The question is at which share of Cs replaced by K the volume per atom of Cs2TaCl6 (Fm-3m) comes to 33.2 Å³, within 0.2 Å³. It was answered by calculations with PBE using VASP 6.6.1. The settings available for the runs are limited to 0, 25, 50, 75 and 100 %.

The calculation at 50 %, the first of the series, gave 31.0 Å³. As the value was too low and the direction of change was not yet known, a second run was made at 75 %. It gave 29.7 Å³. A linear estimate from the last two runs places the target near 8 %. The run was made at 0 %, the closest setting available, and gave 33.3 Å³. With this, the target was reached to within the tolerance after three runs in total.

The table below gives every run in the sequence in which it was carried out.

```
share replaced (%),volume per atom (Å³)
50,31.0
75,29.7
0,33.3
```